## Finding the strain along [100] under uniaxial stress that gives HfO2 (P2_1/c) a chosen uniaxial stress

For HfO2 (P2_1/c), we search for the strain along [100] under uniaxial stress that brings the uniaxial stress to -3.5 GPa, allowing a deviation of 0.7 GPa. All runs use SevenNet-l3i5 in SevenNet. Only the following settings are available for runs: -3, -1.5, +1.5 and +3 %.

Starting at -3 %, we find -6.0 GPa. At this stage the value is too low. Physics helps with the next step: more stretching needs more tensile stress. We therefore choose +1.5 %, which gives 3.4 GPa. If the value changes linearly, the target lies at about -1.8 %. So we take -1.5 %, the nearest setting, and find -3.2 GPa. We have reached the target of -3.5 GPa within the tolerance, which ends the search.

For reference, all runs are collected in the following table in the order they were made.

```
strain (%)  uniaxial stress (GPa)
-3                           -6.0
1.5                           3.4
-1.5                         -3.2
```